## Search for a target elastic constant C11 among crystals of space group I4/mmm that contain gallium

The aim is to find, among 9 crystals of space group I4/mmm that contain gallium, a crystal whose elastic constant C11 equals 68 GPa to within 7 GPa. Candidates are evaluated successively by PET-OMat-S calculations with UPET. Earlier calculations provide the mean nearest-neighbour distance for every candidate, as summarised in the following table.

| candidate | mean nearest-neighbour distance (Å) |
|---|---|
| TiMn2Ga5 | 2.62 |
| Ga | 2.99 |
| ThGa2Ru2 | 2.63 |
| Ga2Fe9Ge | 2.48 |
| SrLi2Ga2 | 2.73 |
| Cr2Ga | 2.47 |
| YSc2GaN4 | 2.20 |
| BaGa2B2 | 2.46 |
| GdGa8Ru4 | 2.65 |

As earlier results for crystals of space group I4/mmm that contain gallium show, candidates whose mean nearest-neighbour distance is larger usually have an elastic constant C11 that is lower. The search is steered by this trend. The initial candidate, Cr2Ga, returns an elastic constant C11 of 230 GPa. With the result too high, Ga is selected for its larger mean nearest-neighbour distance (2.99 Å). Its calculated value is 46 GPa. The value lies below the target. The next candidate, SrLi2Ga2, has a smaller mean nearest-neighbour distance of 2.73 Å and gives 71 GPa. Its result meets the target of 68 GPa, so this is the crystal that was looked for.